Looking for the shear strain between [001] and [010] that gives Si3Ge4Pb (Amm2) a mean nearest-neighbour distance of 2.467 Å (within 0.001 Å). Using PBE in CP2K. We can compute at 0, +2.25, +4.5 and +6.75 % and at no other settings.

First calculation at +6.75 % gives 2.454 Å. The value from the first run was too low. That run was already at an end of the available settings. So the search moves to the one side left. Next is +4.5 %, with 2.461 Å. By a straight line through the last two points, the target lies at about +2.6 %. The run at +2.25 %, the closest setting available, gives 2.465 Å. Step helped, but too small. Continued to 0 %. Value: 2.467 Å. That is within the tolerance. We stop here.